### Setting the change in volume per atom of Ti4Co7Ge6 (Im-3m) with the pressure: a worked example

The target is a change in volume per atom of -1.47 % for Ti4Co7Ge6 (Im-3m). A deviation of up to 0.10 % is acceptable. We change the pressure and calculate with r2SCAN in the unnamed code. Keep in mind that only a few settings are available. They are 1.5, 3, 4.5 and 6 GPa.

Let us start with 4.5 GPa. The result is -2.22 %.

We are too low. A single run cannot show the right direction. The second run, at 3 GPa, gives -1.51 %. We have hit the target within the tolerance. The search is over.